### Selection among films that contain gold of a crystal with a prescribed maximum atomic spin moment

The following question is considered: which of 11 films that contain gold has a maximum atomic spin moment of 3.86 μB, within 0.10 μB? The maximum atomic spin moment is obtained with PBEsol in Quantum ESPRESSO 7.5, one candidate after another. The mean nearest-neighbour distance of each candidate is known from earlier calculations and is listed in the table below.

<table>
<tr><th>candidate</th><th>crystal structure</th><th>film</th><th>mean nearest-neighbour distance (Å)</th></tr>
<tr><td>MnAu4(110)</td><td>I4/m</td><td>9.1 Å</td><td>2.7418</td></tr>
<tr><td>CrAu3(111)</td><td>Cu3Au type</td><td>7.0 Å</td><td>2.8296</td></tr>
<tr><td>CoAu3Pd(100)</td><td>–</td><td>8 Å, Co at the surface</td><td>2.6390</td></tr>
<tr><td>K2Ni2Au(100)</td><td>–</td><td>7 Å, Ni at the surface</td><td>2.7196</td></tr>
<tr><td>Ni2Au3(111)</td><td>–</td><td>12 Å, Ni at the surface</td><td>2.6469</td></tr>
<tr><td>MnAu2(001)</td><td>I4/mmm</td><td>17.2 Å</td><td>2.7354</td></tr>
<tr><td>Ni2Au(111)</td><td>–</td><td>7 Å, Ni at the surface</td><td>2.5943</td></tr>
<tr><td>Fe2Au(111)</td><td>–</td><td>7 Å, Fe at the surface</td><td>2.6910</td></tr>
<tr><td>TiAu2(110)</td><td>I4/mmm</td><td>4.8 Å</td><td>2.7028</td></tr>
<tr><td>NiAu3Pd2(11-20)</td><td>–</td><td>8 Å, Ni at the surface</td><td>2.6098</td></tr>
<tr><td>BaMnAu2(110)</td><td>P4/mmm</td><td>7.3 Å</td><td>2.8388</td></tr>
</table>

The choice is guided by a trend seen in earlier results for films that contain gold: among them, a larger mean nearest-neighbour distance mostly goes with a larger maximum atomic spin moment. For the first candidate, Ni2Au(111), the calculation gives 0.73 μB. Since the value falls short of the target, a candidate with a larger mean nearest-neighbour distance is chosen, namely MnAu4(110) (2.7418 Å). The calculation yields 3.98 μB. A linear estimate from the last two results puts the target at a mean nearest-neighbour distance of about 2.7364 Å. The closest remaining candidate is MnAu2(001) (2.7354 Å), for which 3.91 μB is obtained. The search is concluded with MnAu2(001), whose value of 3.91 μB satisfies the target of 3.86 μB.